For W2SeS3 (single layer), we vary the biaxial strain in its plane until the minimum direct gap matches 1.66 eV within 0.02 eV. All runs use PBE in VASP 6.6.1. The available settings are limited to 0, +0.75, +1.5 and +3 %.

We start at 0 % and obtain 1.74 eV. Since the first run starts from the edge of the range and gives too high a value, the search can only move one way. The run with +1.5 % follows and gives 1.57 eV.

A straight line through the last two runs reaches the target at about +0.71 %. The nearest available setting is +0.75 %, which gives 1.65 eV. This satisfies the tolerance, and the search concludes.